Finding the strain along [010] under uniaxial stress that gives Ge8Te3Se4S (Pm) a chosen minimum direct gap

At which strain along [010] under uniaxial stress does the minimum direct gap of Ge8Te3Se4S (Pm) reach 0.66 eV, to within 0.01 eV? Calculations with LDA in GPAW 26.7.0 are used to find out. The calculations use structures that had previously been relaxed with rev-vdW-DF2. Only the settings 0, +1.5, +3 and +4.5 % are available for calculation.

At 0 %, the starting point, the result is 0.48 eV. With the first run already at an end of the range and its value too low, there was just one direction left to go. Moving that way to +3 % gave 0.63 eV. We are closer but not yet there. A run further on, at +4.5 %, yields 0.66 eV. The result falls within the tolerance, so no further runs are needed. In all, three runs were made.